A target mean nearest-neighbour distance among crystals of 5 elements

Which of 14 crystals of 5 elements reaches a mean nearest-neighbour distance of 2.0200 Å, within 0.0300 Å? PBE calculations in Quantum ESPRESSO test one candidate at a time. Already known for all candidates is the mean atomic mass:

```
candidate       structure  mean atomic mass (u)
Li2CuWMoO8             P1                 37.32
ZrHfTi3W3Si8         Pmm2                 74.34
KSrHfBiO6           F-43m                 61.02
AlGaIn2As3P           R3m                 72.76
BaSrCoNiO5           Pmmm                 46.95
Ba2CaZrHf2O9         Amm2                 60.46
ZnBe2CdTeSe3         Pmm2                 70.04
Ba2SrSn4PbO12      I4/mmm                 61.82
BaCaZrTiO6          F-43m                 41.25
Sc2AlGaIn2N6           Cm                 41.69
BaZrHfSnO6            R3m                 62.17
NaLiHf4Cu2Se10       Amm2                 92.26
Cs2LiMnC6N6         Fm-3m                 30.24
TiTa2Nb2WN6           P-6                 71.96
```

Among crystals of 5 elements, those whose mean atomic mass is higher have mostly shown a larger mean nearest-neighbour distance in earlier results. The search uses this as a guide.

First candidate: BaZrHfSnO6, with a mean nearest-neighbour distance of 2.1693 Å. This is too high. The next candidate should have a lower mean atomic mass. Ba2CaZrHf2O9, at 60.46 u, gives 2.2000 Å. The result for Ba2CaZrHf2O9 moved away from the target, against the rule of thumb, so mean atomic mass is not all that counts. The search goes on. To come down, the next choice is BaSrCoNiO5, whose mean atomic mass of 46.95 u is lower. It gives 2.0641 Å. Linear estimate: a mean atomic mass of about 42.57 u. Nearest remaining candidate Sc2AlGaIn2N6 (41.69 u), result 2.0035 Å. With this result the search has found its crystal, after four runs.